## Tuning the minimum direct gap of K3Sb (P6_3/mmc) by pressure

This entry seeks the pressure at which K3Sb (P6_3/mmc) has a minimum direct gap of 0.55 eV. A deviation of 0.02 eV is accepted. The runs use PBEsol in the unnamed plane-wave code. Only the settings 0, 0.3, 0.7, 1.5, 3, 5, 7.5 and 10 GPa are available for runs.

The first run, at 0 GPa, gives 0.46 eV. The opening run used the extreme setting at one end. Its value lay below the target. The remaining candidates all lie on one side of it. Of these, 0.3 GPa comes next. It yields 0.50 eV. By a linear estimate, the target lies near 0.68 GPa. The next run uses 0.7 GPa, which is nearest. It gives 0.54 eV. This lies within the tolerance, and the search ends.

Every run is listed in the table that follows. The rows keep the order in which the runs were made.

\begin{tabular}{lr}
\hline
pressure (GPa) & minimum direct gap (eV) \\
\hline
0 & 0.46 \\
0.3 & 0.50 \\
0.7 & 0.54 \\
\hline
\end{tabular}